Which of 11 silicon-doped crystals has a substitution energy of 4.01 eV, within 0.30 eV? Candidates are calculated one at a time with r2SCAN in the unnamed code. We list the change in volume per atom of the candidates in the table below. The values are taken from earlier calculations.

| candidate | crystal structure | defect | change in volume (%) |
|---|---|---|---|
| Mg2InAgTe4 | I-42m | Si-doped, cell of 32 atoms | -1.0 |
| RuO2 | P4_2/mnm | Si-doped, cell of 24 atoms | 5.1 |
| Ba2In2O5 | Ima2 | Si-doped, cell of 36 atoms | -2.9 |
| GaInN2 | Cm | Si-doped, cell of 36 atoms | -0.5 |
| TaGe2 | P6_222 | Si-doped, cell of 27 atoms | -0.6 |
| ZnGeO3 | Pnma | Si-doped, cell of 40 atoms | -1.4 |
| In2Ge2O7 | C2/m | Si-doped, cell of 33 atoms | -1.6 |
| V3Ge | Pm-3n | Si-doped, cell of 32 atoms | -0.4 |
| AlFeCo2 | Heusler | Si-doped, cell of 32 atoms | -0.5 |
| ZnS | R3m | Si-doped, cell of 30 atoms | 0.7 |
| TaC | rock salt | Si-doped, cell of 54 atoms | 1.8 |

We rely on a trend found in earlier results for silicon-doped crystals. A larger change in volume per atom there mostly comes with a higher substitution energy. This trend informs which candidate to try.

Starting with Si-doped V3Ge, the result is -0.52 eV. The result is below the target. A larger change in volume per atom is chosen next: Si-doped TaC, with 1.8 %, which gives 3.98 eV. This crystal is the one that was sought. Its value matches the target of 4.01 eV within the tolerance.